We want the density of SiC (R3m) at 3.189 g/cm³, within 0.010 g/cm³, and need the biaxial strain in the (0001) plane that gets us there. Method: revTPSS, program: VASP 6.6.1. The available settings are limited to -1.2, 0, +1.2 and +2.4 %, and the answer must be sought among these.

At 0 % the first run comes out at 3.223 g/cm³. +2.4 % is the next setting to try, since the current value is too high and stretching a crystal usually lowers its density. It comes out at 3.088 g/cm³. The results at 0 % and +2.4 % fall on either side of the target, so we picked +1.2 % in between: 3.154 g/cm³. So the available settings skip over the target: 0 % and +1.2 % are adjacent, their results straddle 3.189 g/cm³, and both are outside the tolerance. Closest is 0 % at 3.223 g/cm³. Linear interpolation between them suggests about +0.6 %.